Question: at which pressure does the maximum zone-centre phonon frequency without LO shift of AgW (CsCl type) reach 208 cm⁻¹, within 1 cm⁻¹? Calculations with EAM in LAMMPS 22 Jul 2025 answer it. Runs can be made only at 0, 3, 6, 9 and 12 GPa. Settings in between cannot be run.

First run: 0 GPa, giving 193 cm⁻¹. The first run used a setting at one end of the range. Its result was too low. Only settings on one side remain. The next run uses 3 GPa and gives 197 cm⁻¹. From the last two runs, a straight line puts the target at about 11.2 GPa. At 12 GPa the value is 208 cm⁻¹. The target was 208 cm⁻¹. This result is within the tolerance, so the search ends.